Goal: the pressure at which the lattice parameter a of ZnHgS2 (P3m1) reaches 3.918 Å, within 0.007 Å. Calculations with Stillinger-Weber in LAMMPS answer this. Calculations can be run at 0, 2, 4, 6 and 8 GPa and at no other settings.

The first run, at 0 GPa, gives 3.996 Å.

The value so far is too high. Since pressure usually shortens the lattice parameters, the next run used 2 GPa, which gave 3.965 Å.

Still short of the target after a step in the right direction. The next run, at 4 GPa, gives 3.934 Å.

Right direction, too short a step. We continue to 8 GPa and get 3.851 Å.

The target is bracketed by 4 GPa and 8 GPa. At 6 GPa, between them, the result is 3.897 Å.

The target of 3.918 Å lies between the results for 4 GPa and 6 GPa, which are neighbouring settings, but neither result is within tolerance. The closest is 4 GPa, with 3.934 Å. A straight line between the two results reaches the target at about 4.9 GPa.